This memo records a search for the share of Zn replaced by Hg at which ZnSe (wurtzite) reaches a volume per atom of 28.2 Å³, give or take 0.3 Å³. All runs use Stillinger-Weber in LAMMPS 22 Jul 2025. Runs are available only at 0, 25, 50, 75 and 100 %.

My first setting was 0 %, which gives 22.8 Å³.

I began at one end of the available settings. The value was too low, so the only settings left to try were on one side, and I continued with 50 %. It gave 25.3 Å³.

Since the change went the right way but fell short, the next setting is 75 %, further along. Result: 26.7 Å³.

Closer, but still short of the target. Going further, to 100 %, gives 28.1 Å³.

This is close enough to the target of 28.2 Å³, and the search ends after four runs.